### Determination of the biaxial strain in the (111) plane that yields a target minimum direct gap in ZnTe (zinc blende)

The question addressed here is at which biaxial strain in the (111) plane the minimum direct gap of ZnTe (zinc blende) reaches 1.41 eV, within 0.01 eV. It is answered by MS2 calculations in GPAW. Only the settings 0, +0.75, +1.5 and +2.25 % are accessible to the calculations.

A first calculation at +2.25 % gives 1.32 eV. The search began at an extreme of the available settings. The value obtained there was too low, which leaves only settings on one side. Of these, +0.75 % is taken next and gives 1.51 eV.

The straight line through the two most recent results meets the target at roughly +1.54 %. At +1.5 %, the nearest setting that can be used, the calculation gives 1.41 eV. With this result inside the tolerance, the search ends.